Calculations with r2SCAN+D3(BJ), run in the unnamed plane-wave code, are used to find the strain along [010] under uniaxial stress at which TaNbMo2S8 (Pm) has a density of 5.481 g/cm³ to within 0.007 g/cm³. Calculations are restricted to -3.6, -2.4, -1.2 and 0 %, with no values in between.

At 0 %, the first result is 5.399 g/cm³.

With the result too low and given that stretching a crystal usually lowers its density, the search moves to −2.4 %: 5.485 g/cm³.

That meets the target of 5.481 g/cm³ within the tolerance, and the search stops after two runs.

By interpolation between the runs, the setting for exactly 5.481 g/cm³ is about −2.29 %.